The target was a mean nearest-neighbour distance of 1.7339 Å, within 0.0200 Å, among 9 crystals that contain selenium. Each candidate was calculated separately with optB88-vdW in SIESTA 5.4.2.

The candidates and their known values of mean atomic mass were as follows.

```
candidate	structure	mean atomic mass (u)
PdBiSe	P2_13	131.5
Bi4SeS	P-3m1	157.8
Rb2Pt3Se2S2	Fmm2	108.7
Se2C	Pa-3	56.7
Hf3SnSe8	P-3m1	107.2
Re4Se3S5	Pm	95.2
Cd2AsPSe6	R3	80.5
PbSe	Cmcm	143.1
Mo4SeS	P-3m1	82.5
```

In earlier results for crystals that contain selenium, those with a higher mean atomic mass had mostly shown a larger mean nearest-neighbour distance. The candidates were selected on this basis.

Calculation began with PbSe, whose mean nearest-neighbour distance came out at 2.8925 Å. The result exceeded the target, and Cd2AsPSe6, whose mean atomic mass was 80.5 u, was chosen for its lower mean atomic mass. It gave 2.4252 Å. The value lay above the target. Se2C, with a lower mean atomic mass of 56.7 u, was calculated next and gave 1.7355 Å. This crystal met the tolerance, and the search stopped after three runs.